Calculations with PBE+D3(BJ) in GPAW were used to find the strain along [0001] under uniaxial stress at which the band gap of MoSe2 (P6_3/mmc) came to 0.771 eV, to within 0.008 eV. Runs were available for -1, 0, +1 and +2 %, and only for these.

At 0 %, the starting point, the result was 0.719 eV. Too low so far. The direction could not be told from one run, so a run at -1 % was added, which gave 0.662 eV. A straight line through the last two runs reached the target at about +0.9 %. The nearest available setting was +1 %, which gave 0.774 eV. With this the target of 0.771 eV was met within the tolerance, and the search stopped.